Which of 12 films with (10-10) faces has an ionisation energy of 7.127 eV, within 0.080 eV? The ionisation energy is calculated for one candidate at a time with PBEsol in VASP. Before the search starts, the band gap of the candidates is already available from earlier calculations. The values are collected here.

| candidate | crystal structure | film | band gap (eV) |
|---|---|---|---|
| ScAl2Ga3N6(10-10) | P31m | 4.8 Å | 1.73 |
| MgS(10-10) | wurtzite | 10.5 Å | 3.19 |
| ScGa2InO6(10-10) | P-3m1 | 5.7 Å | 2.12 |
| Al2InN3(10-10) | – | 8 Å, In at the surface | 0.53 |
| Pb6SeS5(10-10) | P-3m1 | 7.3 Å | 0.90 |
| LiAgCl2(10-10) | R-3m | 4.3 Å | 1.48 |
| In6SbAs2P3(10-10) | P31m | 12.8 Å | 0.85 |
| BeO(10-10) | wurtzite | 9.3 Å | 5.73 |
| Sc2InN3(10-10) | P-3m1 | 8.4 Å | 0.26 |
| AlAs(10-10) | wurtzite | 13.9 Å | 1.40 |
| Al2GaInO6(10-10) | P-3m1 | 11.0 Å | 1.64 |
| ScAl2InO6(10-10) | P-3m1 | 5.6 Å | 2.38 |

The choice of candidates is guided by a trend seen in earlier results for films with (10-10) faces: where the band gap is larger, the ionisation energy is mostly higher as well. The first run is for Pb6SeS5(10-10) and gives 5.105 eV. The value is too low, so the search turns to a larger band gap: MgS(10-10), at 3.19 eV, gives 6.440 eV. The value is too low. We move to a larger band gap and take BeO(10-10) (5.73 eV), which gives 7.090 eV. This crystal is the one that was looked for, so the search ends here.